### Search among crystals of space group P4/mmm that contain oxygen for a target minimum direct gap

Objective: a minimum direct gap of 3.72 eV ± 0.02 eV among 8 crystals of space group P4/mmm that contain oxygen. Method: B3LYP in the unnamed plane-wave code, one candidate per run. Relaxation of the structures had been done separately with r2SCAN. The table below gives the mean atomic mass of every candidate, known in advance.

| candidate | mean atomic mass (u) |
|---|---|
| RbKNb2O6 | 40.64 |
| Sr2NbAlO6 | 39.11 |
| HfTiPb2O6 | 73.68 |
| Sr2HfTiO6 | 49.76 |
| Ba2HfTiO6 | 59.70 |
| HfTiGe2O6 | 46.76 |
| Ba2TiSnO6 | 53.72 |
| Ba2ZrTiO6 | 50.97 |

For crystals of space group P4/mmm that contain oxygen, earlier results link a higher mean atomic mass to a mostly larger minimum direct gap. The next candidate is chosen on that basis.

The search begins with Sr2NbAlO6, for which the result is 2.74 eV. Too low. Moving to a higher mean atomic mass, Ba2HfTiO6 (59.70 u) is calculated and yields 3.71 eV. The search ends here with this crystal. Total: two runs.